Matching the mean nearest-neighbour distance of B2SbP (P-4m2) to a goal through the pressure

We want to find the pressure at which B2SbP (P-4m2) has a mean nearest-neighbour distance of 2.027 Å, give or take 0.002 Å. To find it, we run PBEsol calculations in VASP. The available settings are limited to 0, 2, 4, 6 and 8 GPa.

At 0 GPa, the first calculation yields 2.065 Å. Our current value is too high, and pressure usually brings the atoms closer together. The search therefore moves to 4 GPa, which gives 2.045 Å. A linear estimate from the last two runs points to about 7.6 GPa. The nearest setting we can use is 8 GPa, and it gives 2.027 Å. The result is close enough to the target, so we are done after three runs.